We look for the strain along [010] under uniaxial stress at which TaW2Mo (P2/m) has a uniaxial stress of 5.55 GPa. A result within 0.60 GPa of this counts as a match. All runs use PBE in VASP 6.6.1. We cannot choose any setting we like here. The only ones we can run are -2, -1, +1 and +2 %.

Our first calculation is at −2 %, and the result is −6.16 GPa. At this point the result is too low. Here a basic fact helps us: more stretching needs more tensile stress. Following it, we choose −1 % for the next run and obtain −2.99 GPa. The last two runs define a straight line, and that line reaches the target near +1.7 %. The closest setting on offer is +2 %. It gives 5.85 GPa. This is within the tolerance, so we stop. In total the search needed three runs.